We want to find the biaxial strain in its plane at which the maximum zone-centre phonon frequency without LO shift of SnO (single layer) reaches 431.4 cm⁻¹, within 2.0 cm⁻¹. To answer this, we run PET-OMAD-S calculations in UPET. Keep in mind that runs are possible at 0, +1, +2 and +4 % and at no other settings.

We start with 0 % and obtain 468.2 cm⁻¹. Too high at the first, end-of-range setting. That leaves settings on one side only. The next, +1 %, gives 458.1 cm⁻¹. A straight line through the last two runs reaches the target at about +3.6 %. The nearest setting available is +4 %, which gives 431.6 cm⁻¹. The result is within the tolerance of the target value, so no further runs are needed. In total the search took three runs.